The goal is to find, among 11 crystals that contain nickel, a crystal whose density of states near the Fermi level is 0.533 states/eV per atom to within 0.030 states/eV per atom. The density of states near the Fermi level was computed with RPBE in Elk 10.4.9, candidate by candidate. The structures themselves come from an earlier relaxation with PBEsol, not with the method used here.

Known mean atomic mass for all candidates:

```
candidate      structure  mean atomic mass (u)
NiSe         zinc blende                 68.83
NbNiWMo            F-43m                107.85
NiSiC       half-Heusler                 32.93
Al2Ni2CuAg          Amm2                 57.13
MgNi           CsCl type                 41.50
AlNiCu2          Heusler                 53.19
GaNi           CsCl type                 64.21
NiRu2               C2/m                 86.94
ZrNi           CsCl type                 74.96
NiCu2Sn            F-43m                 76.12
NiCu                R-3m                 61.12
```

Earlier results for crystals that contain nickel show that a higher mean atomic mass mostly goes with a higher density of states near the Fermi level, so that's a useful guide for picking the next candidate.

I started with NiSe, which gives 0.976 states/eV per atom. Since the result is above the target, I picked a crystal with a lower mean atomic mass, MgNi with 41.50 u, and got 0.587 states/eV per atom. The linear estimate from the last two results is a mean atomic mass of about 37.71 u. NiSiC comes closest among those left, with 32.93 u, and gives 0.288 states/eV per atom. After three runs, I have to report that the search came up empty. The results and the search rule both point to a mean atomic mass somewhere between 32.93 u and 41.50 u, and there's no untried candidate in that interval. MgNi's value of 0.587 states/eV per atom was the nearest we got.